### The mean nearest-neighbour distance of CsSnI2Cl (P4/mmm) as a function of pressure: locating the target

The question for CsSnI2Cl (P4/mmm) is at which pressure its mean nearest-neighbour distance reaches 3.15 Å, within 0.01 Å. We are answering it with PBE calculations in CP2K 2026.2. Only 0, 1, 2 and 4 GPa are open to us as settings for the runs.

At 0 GPa, the starting point, the result is 3.24 Å.

So far the result is too high. Since pressure usually brings the atoms closer together, we moved to 2 GPa next, and that gave 3.15 Å.

This meets the target of 3.15 Å within the tolerance, and the search is finished.